Using CP2K at the PBE level, we looked for a crystal among 9 crystals that contain aluminium whose transverse speed of sound is 2.236 km/s, within 0.040 km/s, one calculation at a time. Earlier calculations give the mean nearest-neighbour distance of each candidate:

| candidate | mean nearest-neighbour distance (Å) |
|---|---|
| AlInAs2 (P-4m2) | 2.546 |
| AlCuRh (Pmmm) | 2.507 |
| LiAlS2 (P3m1) | 2.244 |
| Li2AlPb (P4/mmm) | 2.946 |
| Al2NiCu (P4/mmm) | 2.528 |
| LuAl2 (cubic Laves) | 2.893 |
| Al2GaAsP2 (Imm2) | 2.402 |
| Al3CuPt (P3m1) | 2.496 |
| CsAlSO (Imma) | 2.335 |

Among earlier results for crystals that contain aluminium, those with a larger mean nearest-neighbour distance mostly have a lower transverse speed of sound, which guides the choice here.

1. For Al3CuPt, the first candidate, the transverse speed of sound is 3.127 km/s.
2. Too high. A larger mean nearest-neighbour distance should help, so Li2AlPb (2.946 Å) comes next, giving 1.794 km/s.
3. A linear estimate from the last two points suggests a mean nearest-neighbour distance near 2.797 Å. The closest remaining candidate is LuAl2, at 2.893 Å, giving 3.114 km/s.

The closest result was 1.794 km/s, obtained for Li2AlPb. That is not close enough, as the results and the guiding rule indicate a mean nearest-neighbour distance between 2.893 Å and 2.946 Å, and no candidate left untried lies in that range. The search therefore closes without a result.